### Crystals of space group P1: picking a crystal with the desired volume per atom

The question is which of these 10 crystals of space group P1 has a volume per atom of 19.630 Å³, within 0.700 Å³. The volume per atom is calculated with PBEsol in VASP, one candidate at a time. The following list gives the mean atomic mass of each candidate, known in advance.

| candidate | mean atomic mass (u) |
|---|---|
| Ta2SbAsO8 | 57.2 |
| Te5Se7 | 99.2 |
| KBa2Na3Sn2O8 | 46.8 |
| Sn4Se7S | 88.3 |
| Zn3Al6In | 47.3 |
| ScAl4Ga2InO12 | 30.0 |
| K8TiPbO8 | 38.7 |
| K2Li8NbSbO10 | 23.1 |
| Si10Ge5Sn | 47.7 |
| Sc2TeSeO | 62.5 |

Earlier results for crystals of space group P1 show that those with a higher mean atomic mass mostly have a larger volume per atom. That guides the choice of the next candidate.

The search begins with Zn3Al6In, which gives 16.666 Å³.

The last result lies below the target. Going to a higher mean atomic mass, the choice is Ta2SbAsO8 with 57.2 u, giving 13.011 Å³.

Ta2SbAsO8 broke the rule of thumb and moved the result away from the target, so more than the mean atomic mass is involved. The search continues. Since the value falls short, a candidate with a higher mean atomic mass comes next. That is Sn4Se7S (88.3 u), which gives 29.987 Å³.

A straight line through the last two results puts the target at a mean atomic mass of about 69.3 u. Of the remaining candidates, Sc2TeSeO comes closest with 62.5 u, and it gives 19.409 Å³.

That result is within the tolerance of the target, so this is the crystal the search was after.